Which of 8 crystals of the CsCl type that contain lead reaches a density of 12.4 g/cm³, within 0.3 g/cm³? We answer this with PBE in VASP 6.6.1, calculating one candidate at a time.

The following table gives the known mean atomic mass for all candidates.

```
candidate  mean atomic mass (u)
TaPb                     194.07
CoPb                     133.07
LiPb                     107.07
RePb                     196.70
PbS                      119.63
PbSe                     143.09
MoPb                     151.57
PbTe                     167.40
```

Among crystals of the CsCl type that contain lead, a higher mean atomic mass mostly goes with a higher density, according to earlier results. The search uses this to pick candidates.

First, we calculate RePb and obtain 17.1 g/cm³. That is too high, so the next candidate has a lower mean atomic mass: MoPb, at 151.57 u. It gives 12.7 g/cm³. This crystal reaches the target of 12.4 g/cm³ within the tolerance, and the search stops.